The aim is to find, among 12 crystals of space group P3m1 that contain nitrogen, one with a maximum zone-centre phonon frequency without LO shift of 688 cm⁻¹, within 20 cm⁻¹. Candidates are calculated one by one with PET-OMAD-S in UPET 0.3.1. The table lists the known mean atomic mass for each candidate.

| candidate | mean atomic mass (u) |
|---|---|
| Ga2In3BN6 | 48 |
| Ga3AsPN | 55 |
| ZrNb2Mo3N6 | 54 |
| Ga5BP2N4 | 40 |
| Al2GaBN4 | 24 |
| BSbN2 | 40 |
| AlGa4InN6 | 42 |
| Ga2InBiN2 | 82 |
| TaW2MoN4 | 88 |
| Ga3In2BN6 | 44 |
| CsAu3IN | 144 |
| Ti2WCN2 | 53 |

Earlier results for crystals of space group P3m1 that contain nitrogen show that those with a higher mean atomic mass mostly have a lower maximum zone-centre phonon frequency without LO shift. This guides the choice of candidate.

BSbN2 comes first. Its maximum zone-centre phonon frequency without LO shift is 828 cm⁻¹.

Too high. Next comes Ga3AsPN, with a higher mean atomic mass of 55 u. Result: 551 cm⁻¹.

By a straight line through the two latest results, the target lies near a mean atomic mass of 48 u. Ga2In3BN6, at 48 u, is nearest and gives 1112 cm⁻¹.

That is too high, so the next candidate has a higher mean atomic mass: ZrNb2Mo3N6, at 54 u. It gives 599 cm⁻¹.

The last result is too low. A lower mean atomic mass points to Ti2WCN2 (53 u), which gives 683 cm⁻¹.

This crystal meets the target of 688 cm⁻¹, and the search ends after five runs.